At which biaxial strain in the (10-10) plane does the minimum direct gap of InAgPCl (P3m1) reach 0.773 eV, within 0.020 eV? revPBE calculations in SIESTA are used to find out. No settings other than 0, +1.5, +3 and +4.5 % can be run.

We start at +3 % and obtain 0.618 eV.

The value is too low, but a single point gives no direction. At +1.5 % the result is 0.761 eV.

That matches the target of 0.773 eV within the tolerance, and the search stops here.